The aim here is to find the strain along [100] under uniaxial stress at which Zr2TiSiO8 (Cmmm) has a density of 4.840 g/cm³, to within 0.004 g/cm³. The runs were done with PBE in VASP 6.6.1. Bear in mind that we can only look at -3, -2, -1 and 0 %, since those are the settings for which runs can be done here.

At 0 %, the starting point, the result is 4.785 g/cm³. The value so far is too low. Since stretching a crystal usually lowers its density, the next setting to try is −2 %, which gives 4.839 g/cm³. That meets the target within the tolerance, which ends the search after two runs.